## Data for Sc2Al3GaN6 (Cm): in-plane stress against biaxial strain in the (100) plane

For Sc2Al3GaN6 (Cm), the biaxial strain in the (100) plane is to be found at which the in-plane stress equals 5.740 GPa to within 1.000 GPa. The question is answered by calculations with PET-OMAD-S+D3(BJ), using UPET. No settings other than -2, -1, +1 and +2 % were considered in the calculations.

At +2 %, the first run yields 10.099 GPa. The next run used -1 %, which gave -5.538 GPa. This setting was chosen on the side indicated by physics, since more stretching needs more tensile stress and the preceding value was too high. A straight line through the last two runs reaches the target at about +1.2 %. The nearest available setting is +1 %, which gives 5.172 GPa. The target 5.740 GPa is thereby reached within the tolerance, and no further runs were made.